The task is to find the number of layers at which B2O3 (R-3c) has a band gap of 4.49 eV, to within 0.02 eV. The calculations use LDA in SIESTA. All structures were first relaxed with r2SCAN+rVV10. Only then were the listed properties calculated, with a different method. The data set covers the settings 1, 2, 3 and 4 layers and no others.

The search starts at 1 layer, and the value there is 5.09 eV. The search began at one boundary of the settings, where the value proved too high. Moving to the only side left, it tries 3 layers and finds 4.49 eV. This meets the target within the tolerance, and the search stops after two runs.